The target is a maximum zone-centre phonon frequency without LO shift of 403.2 cm⁻¹, within 9.0 cm⁻¹, and the candidates are 14 crystals that contain platinum. Calculations with PET-OMat-S in UPET are run for one of them at a time. Before choosing, we list the mean nearest-neighbour distance of each candidate, which earlier calculations have already provided.

```
candidate              mean nearest-neighbour distance (Å)
PtW (P4/nmm)                                        2.7393
Lu3PdPt2Bi3 (Imm2)                                  2.8662
CoNiPtRu (Pmm2)                                     2.5550
NiPt4Mo2Si5 (Pm)                                    2.4398
Ni2Pt2Si3Ge (P4mm)                                  2.3483
Al3CuAg3Pt (P4mm)                                   2.6845
Mn4Fe3CoPt4 (Pmm2)                                  2.6095
Al3CuPd3Pt (P4mm)                                   2.6210
MnPtAs (half-Heusler)                               2.6022
TaNi2PtSi4 (Pm)                                     2.3508
Co5Ni2Pt3 (P4/mmm)                                  2.5603
Al8PtRh2Ru (C2/m)                                   2.5290
Pt3Ir5Si8 (Cm)                                      2.4174
CoPt2RuSi8 (P2/m)                                   2.3756
```

In earlier results for crystals that contain platinum, the mean nearest-neighbour distance and the maximum zone-centre phonon frequency without LO shift mostly move in opposite directions: a larger mean nearest-neighbour distance tends to come with a lower maximum zone-centre phonon frequency without LO shift. This informs which candidate we take.

First we calculate PtW and obtain 197.2 cm⁻¹.

The result falls short of the target. Next comes Pt3Ir5Si8, with a smaller mean nearest-neighbour distance of 2.4174 Å, and it gives 443.6 cm⁻¹.

From a linear estimate based on the last two results, the target lies at a mean nearest-neighbour distance of about 2.4702 Å. The nearest remaining candidate, NiPt4Mo2Si5 with 2.4398 Å, gives 403.8 cm⁻¹.

This is the crystal we were looking for, and the search ends here.